## Searching crystals of space group Pm-3m for a crystal with a target bulk modulus

Among 16 crystals of space group Pm-3m, I searched for one whose bulk modulus is 60.84 GPa to within 10.00 GPa. Each candidate was calculated separately with PBEsol in VASP.

From earlier calculations I already have the mean nearest-neighbour distance for every candidate, as shown in the following table.

\begin{tabular}{lr}
\hline
candidate & mean nearest-neighbour distance (Å) \\
\hline
Cs3KBr4 & 3.542 \\
LaPb3S4 & 2.954 \\
ZnSn3S4 & 2.795 \\
BaMg3O4 & 2.377 \\
Ag3IO & 2.460 \\
CeIr3B & 2.286 \\
Ni3IrSi8 & 2.350 \\
NbO & 2.094 \\
NbIn3N4 & 2.305 \\
Y3SnC & 2.616 \\
Li4HCl3 & 2.462 \\
YPd3B & 2.306 \\
Cs4Cl3F & 3.373 \\
Al4As3P & 2.600 \\
SrCa3F8 & 2.376 \\
Hf3VC4 & 2.253 \\
\hline
\end{tabular}

Earlier results for crystals of space group Pm-3m link the two properties: a larger mean nearest-neighbour distance mostly means a lower bulk modulus. I pick the candidate accordingly.

Starting candidate: Al4As3P, result 93.31 GPa. The result is above the target. Next came ZnSn3S4, with a larger mean nearest-neighbour distance of 2.795 Å, which gave 64.89 GPa. This is the crystal the search was meant to find, and no further candidates need checking.